**Young's modulus across crystals of four elements: finding a crystal with a set value**

Among 9 crystals of four elements, we search for one with a Young's modulus of 43.58 GPa within 8.00 GPa, calculating each candidate separately with PET-OMat-S in UPET.

The volume per atom of each candidate is known from earlier calculations and is listed in the table below.

```
candidate      structure  volume per atom (Å³)
Mg3Zn5Cd2Te10         Pm                 32.36
CsLi2AuS2           C2/m                 32.57
NiPd3Pt4Si8           Pm                 14.86
Ta2SeSN2            P4mm                 13.55
Ba3CaMn4O12        P-3m1                 12.99
BaCaMg4Sb4          P2/m                 31.09
Th2FeReB8           Amm2                 10.83
FeCuSbAs            P3m1                 16.89
YScInN3            P-3m1                 13.07
```

To guide the choice, we use a trend from earlier results for crystals of four elements: those with a larger volume per atom mostly have a lower Young's modulus.

We begin with Ta2SeSN2 and obtain 197.68 GPa.

To bring the value down, BaCaMg4Sb4 is calculated (volume per atom 31.09 Å³, larger): 57.30 GPa.

To bring the result down, the search picks a crystal with a larger volume per atom: Mg3Zn5Cd2Te10 (32.36 Å³). It gives 42.78 GPa.

Here we have found the crystal in question, and no further run is needed.